The mean nearest-neighbour distance across crystals of space group R-3m that contain silver and the search for a target value

The target is a mean nearest-neighbour distance of 2.436 Å, within 0.020 Å, among 10 crystals of space group R-3m that contain silver. We evaluate the candidates singly with PBEsol in the unnamed plane-wave code. We start from the mean atomic mass, which the table gives for each candidate.

```
candidate,mean atomic mass (u)
InAgO2,63.67
Ag5NCl2,78.03
InAg,111.34
InAgSe2,95.16
AgBiSe2,118.70
AgBiS2,95.24
InAgS2,71.70
AgAu4,179.15
Ag2Au,137.57
AgSnBi,145.19
```

Earlier work on crystals of space group R-3m that contain silver shows the mean nearest-neighbour distance mostly rising together with the mean atomic mass, so candidates with a higher mean atomic mass are expected to have a larger mean nearest-neighbour distance.

1. The search starts with InAgO2 and yields 2.091 Å.
2. The result falls short of the target. We therefore pick AgBiSe2, whose mean atomic mass is higher at 118.70 u, and obtain 2.843 Å.
3. From a linear estimate, the target lies at a mean atomic mass of about 88.92 u. Among the candidates left, InAgSe2 is closest with 95.16 u, giving 2.786 Å.
4. Since the value lies above the target, we choose a lower mean atomic mass and calculate InAgS2 (71.70 u), which gives 2.658 Å.

The screening stops at this point. For the target of 2.436 Å, the results so far and the guiding rule call for a mean atomic mass between 63.67 u and 71.70 u. None of the candidates still untried lies in that interval. Of the crystals computed, InAgS2 comes closest, with 2.658 Å.